Finding the biaxial strain in the (100) plane that gives Ca2WN2 (C2/m) a chosen volume per atom

This section looks for the biaxial strain in the (100) plane that gives Ca2WN2 (C2/m) a volume per atom of 17.20 Å³, allowing a tolerance of 0.06 Å³. The calculations were carried out with PBE in VASP. Because the available runs cover just -1.5, 0, +1.5 and +3 %, the question can only be answered to the resolution of these settings.

Starting at 0 % gives a value of 16.80 Å³.

It is known that stretching a crystal usually gives it more volume. As the result up to this point was too low, this pointed towards +1.5 %, which gave 17.22 Å³.

This lies close enough to the target of 17.20 Å³, and the search was therefore stopped after two runs.